Task: find the strain along [100] under uniaxial stress at which the volume per atom of La2MgTiO6 (P2_1/c) reaches 12.567 Å³, within 0.007 Å³. We answer this with PBE calculations in Quantum ESPRESSO 7.5. Only the settings 0, +1, +2 and +3 % can be used for the runs.

Run 1 is at 0 %. We get 12.469 Å³. The current value is too low. Because stretching a crystal usually gives it more volume, the next setting is +2 %. This run gives 12.565 Å³. This is within the tolerance, so the search ends.